# Finding the biaxial strain in the (001) plane that gives Sr3CaSe4 (Cmmm) a target band gap

Using r2SCANh in VASP 6.6.1, we looked for the biaxial strain in the (001) plane at which the band gap of Sr3CaSe4 (Cmmm) equals 3.215 eV to within 0.009 eV. Structure relaxation was done separately with PBE before the calculations shown here. The settings open to us are -2.4, -1.6, -0.8 and 0 %, and no runs are possible in between.

A first run at -0.8 % comes out at 3.159 eV. Because the result is too low and the trend is not yet known, a second calculation follows at -1.6 %, with 3.100 eV. A linear estimate based on the last two runs suggests about -0.04 %, so the next run is at 0 %, which comes out at 3.215 eV. That is close enough to the target of 3.215 eV, and no further runs are needed.